Finding the pressure that gives Ni5AuSn6 (R-3) a chosen density

Using r2SCAN+rVV10+SOC in the unnamed code, we look for the pressure that brings the density of Ni5AuSn6 (R-3) to 9.725 g/cm³, within 0.040 g/cm³. The runs can only be made at the following settings: 0, 4, 8 and 12 GPa.

A first calculation at 0 GPa yields 9.438 g/cm³. At this point the value is too low. It is known that pressure raises the density, so the search moves to 4 GPa. The result there is 9.722 g/cm³. After two runs, we have our answer: at 4 GPa, the value is 9.722 g/cm³.